Using UPET at the PET-OMat-S+D3(BJ) level, we looked for a crystal among 15 crystals that contain aluminium whose shear modulus is 90 GPa, within 4 GPa, one calculation at a time.

The formation energy of each candidate is already known from earlier calculations:

```
candidate       structure  formation energy (eV/atom)
AlGaRu               Fdd2                     -0.5603
AlGaBiSb       I2_12_12_1                      0.0443
Al4TeSeS2            P3m1                     -0.6383
Al3Tl3SbAs2P3        P31m                     -0.0521
Al2InSb2As             Cm                     -0.1235
InAlSb2             P-4m2                     -0.0338
ZnAl2Se4              I-4                     -0.7957
Al3SbAs2           C222_1                     -0.2746
Al2GaP2N            I-4m2                     -0.6267
Al2GaSb2P            P3m1                     -0.1617
AlInBN3              P2_1                     -0.8063
AlInSbAs               Pm                     -0.1268
Al3B2SbAs4             Cm                      0.0746
Sc4Al2GaN7            R3m                     -1.5938
Sc2AlGaN4          P4/mmm                     -1.3378
```

Among earlier results for crystals that contain aluminium, those with a higher formation energy mostly have a lower shear modulus, which guides the choice here.

First up is AlInSbAs: its shear modulus comes out at 26 GPa. The value is too low, so the next candidate, AlInBN3, has a lower formation energy (-0.8063 eV/atom). It yields 129 GPa. A straight line through the last two results puts the target at a formation energy of about -0.5490 eV/atom. Of those left, AlGaRu comes nearest (-0.5603 eV/atom), and it gives 92 GPa. That identifies the crystal sought, and no further candidates are needed.